Dependence of the mean nearest-neighbour distance of Ge4SnTe2S3 (R3m) on biaxial strain in the (0001) plane

Calculations with VASP at the r2SCAN level are used to find the biaxial strain in the (0001) plane at which Ge4SnTe2S3 (R3m) has a mean nearest-neighbour distance of 2.7025 Å ± 0.0020 Å. The permitted settings are 0, +0.8, +1.6 and +2.4 %. No other values can be requested.

A first calculation at 0 % gives 2.6748 Å. +1.6 % is chosen next. The value so far is too low, and stretching a crystal usually moves its atoms apart. The run with +1.6 % gives 2.6978 Å. The value moved toward the target but did not reach it, so +2.4 % is tried next. It gives 2.7093 Å. Result: no setting within the tolerance. Neighbouring settings +1.6 % and +2.4 % give values on either side of 2.7025 Å. The nearer one is +1.6 %, at 2.6978 Å. Interpolating linearly, 2.7025 Å would be reached at about +1.93 %.